**Biaxial strain in the (0001) plane as a handle on the mean nearest-neighbour distance of WSe2 (P6_3/mmc)**

The goal is a mean nearest-neighbour distance of 2.5285 Å, within 0.0010 Å, for WSe2 (P6_3/mmc). The setting to adjust is the biaxial strain in the (0001) plane, and each run uses GFN1-xTB in tblite. For this exercise, the available settings are limited to -1.6, -0.8, 0, +0.8 and +1.6 %.

We start at 0 % and obtain 2.5198 Å.

So far the result is too low, and it is known that stretching a crystal usually moves its atoms apart. The search therefore continues with +0.8 % and obtains 2.5252 Å.

Drawing a straight line through the last two results gives an estimate of about +1.29 %. We run at +1.6 %, the nearest available setting, and get 2.5308 Å.

In the end, neither +0.8 % nor +1.6 % gives a result within the tolerance, although 2.5285 Å lies between their results and the two settings are neighbours. The closer one is +1.6 %, at 2.5308 Å. A straight line through both results hits the target near +1.27 %.

For reference, here are the runs just described, listed in the order in which they were done.

\begin{tabular}{lr}
\hline
strain (\%) & mean nearest-neighbour distance (Å) \\
\hline
0 & 2.5198 \\
0.8 & 2.5252 \\
1.6 & 2.5308 \\
\hline
\end{tabular}